MoSeS (P6_3mc): density as a function of strain along [1-100] under uniaxial stress

This entry seeks the strain along [1-100] under uniaxial stress at which MoSeS (P6_3mc) has a density of 6.199 g/cm³. A deviation of 0.005 g/cm³ is accepted. The runs use PBE+D3(BJ) in GPAW 26.7.0. Only the settings -0.8, 0, +0.8 and +1.6 % are available for runs.

Starting at 0 % gives a value of 6.233 g/cm³. The result up to now is too high. The relevant fact is that stretching a crystal usually lowers its density. This points toward +1.6 %. At +1.6 % the value is 6.170 g/cm³.

Drawing a straight line through the last two results gives about +0.86 %. The closest setting available is +0.8 %. It yields 6.202 g/cm³. This is close enough to the target. No further runs are needed.

Table of runs, in order of calculation:

| strain (%) | density (g/cm³) |
|---|---|
| 0 | 6.233 |
| 1.6 | 6.170 |
| 0.8 | 6.202 |